Aim: a crystal among 12 crystals of two elements with a minimum direct gap of 1.251 eV, within 0.100 eV. Method: r2SCAN in GPAW, one candidate at a time. For the structures, I used those obtained earlier by relaxation with PBE. The candidates and their known mean atomic masses:

| candidate | structure | mean atomic mass (u) |
|---|---|---|
| CsH | CsCl type | 67 |
| GaSb | zinc blende | 96 |
| Zr3N4 | I-43d | 47 |
| OsSi | P2_13 | 109 |
| BeO | rock salt | 13 |
| MgTe | P6_422 | 76 |
| ZnO | P6_422 | 41 |
| AlAs | wurtzite | 51 |
| OsP2 | Pnnm | 84 |
| GeO2 | P3_221 | 35 |
| AgI | zinc blende | 117 |
| CuCl | wurtzite | 49 |

I guide the choice by a trend seen in earlier results for crystals of two elements: those with a higher mean atomic mass mostly have a smaller minimum direct gap.

I start with OsSi. Its minimum direct gap comes out as 0.643 eV.

The value is below the target. I move to GaSb, whose mean atomic mass is lower (96 u), and obtain 0.149 eV.

For GaSb, the value went the wrong way, contrary to the rule of thumb, so the mean atomic mass does not decide everything. I go on. With the result below the target, I go to a lower mean atomic mass and calculate OsP2 (84 u). It gives 1.217 eV.

This crystal is the one I was looking for, so the search ends here.